Find one of 9 crystals of space group I4/mmm that contain palladium whose bulk modulus is 197 GPa, within 3 GPa. You compute the candidates one after another using PBEsol in the unnamed code. The table below lists the volume per atom of each candidate, taken from earlier calculations.

| candidate | volume per atom (Å³) |
|---|---|
| Ta8Pd | 17.289 |
| TaPd8 | 14.706 |
| YPd2Si2 | 16.623 |
| InCuPd2 | 14.934 |
| In8CoCuPd2 | 20.537 |
| CuPdSn | 16.316 |
| Pd3Mo | 14.507 |
| AgPd3 | 15.026 |
| ThPd2Ge2 | 18.471 |

Past results for crystals of space group I4/mmm that contain palladium guide the search. In these crystals a larger volume per atom mostly means a lower bulk modulus.

First you compute InCuPd2 and get 164 GPa. Since the value falls short of the target, Pd3Mo comes next, with a smaller volume per atom of 14.507 Å³. It gives 244 GPa. The last two points suggest, on a straight line, a volume per atom of roughly 14.758 Å³. Among the remaining crystals TaPd8 is closest, at 14.706 Å³. Its result is 216 GPa. The search ends here without a match. The results so far and the rule that guides the search place the volume per atom of the wanted crystal between 14.706 Å³ and 14.934 Å³, but none of the untried candidates lies in that range. The closest result is that of TaPd8, at 216 GPa.